Target: a mean nearest-neighbour distance of 2.506 Å for Hf2TiSi4Ge (Pm), within 0.001 Å. Setting varied: strain along [010] under uniaxial stress. Each run is calculated with PBE in VASP 6.6.1. The workflow accepts -1.2, 0, +1.2 and +2.4 % as settings and no others.

The search starts at 0 %, where the result is 2.511 Å.

The result is too high, and because stretching a crystal usually moves its atoms apart, the search moves to -1.2 %. This run gives 2.506 Å.

This value is close enough to the target, and the search stops here.